**Search over shear strain between [11-20] and [0001] for a target mean nearest-neighbour distance of Sc2AlBiO6 (R3)**

Runs with PBE in CP2K were carried out on Sc2AlBiO6 (R3) to find the shear strain between [11-20] and [0001] that gives a mean nearest-neighbour distance of 2.0225 Å, within 0.0006 Å. Calculations can be carried out only at the following settings: 0, +2.25, +4.5 and +6.75 %.

A first run was made at 0 %, giving 2.0254 Å.

As the value from the first run, made at the edge of the available settings, was too high, only settings on one side are left to be considered. The run with +4.5 % gives 2.0192 Å.

A linear estimate from the last two runs places the target near +2.1 %. The closest available setting is +2.25 %, where 2.0222 Å was obtained.

This agrees with the target of 2.0225 Å within the tolerance. The search is therefore completed, after three runs.